At which share of Li replaced by Na does the lattice parameter c of LiO (P6_3/mmc) reach 8.271 Å, within 0.040 Å? This is answered here by calculations with SevenNet-l3i5 in SevenNet. For reference, the available settings are 0, 50, 87.5 and 100 %, and no others.

The first run, at 0 %, gives 7.720 Å.

Since the first run already used the outermost setting and fell short, only one side of the range is left to try. With 50 %, the value comes out at 8.056 Å.

The last two points define a straight line that meets the target at about 82 %. At 87.5 %, the closest available setting, the value is 8.250 Å.

The result meets the target within the tolerance, which ends the search after three runs.